Finding the share of As replaced by Sb that gives AlInAsP (R3m) a chosen band gap

The question is at which share of As replaced by Sb the band gap of AlInAsP (R3m) reaches 1.8 eV, within 0.1 eV. Calculations with HSE06@PBE in GPAW are used to answer it. Before these calculations, all structures had been relaxed with PBE. No settings other than 0, 25, 50 and 75 % can be run.

At 50 %, the first calculation gives 0.9 eV. Since the value is too low and one run gives no trend, a further run follows at 25 %. It gives 1.3 eV. The last change brought the value closer without reaching the target. A further step to 0 % gives 1.8 eV. With this value the target is reached within the tolerance. The search is complete.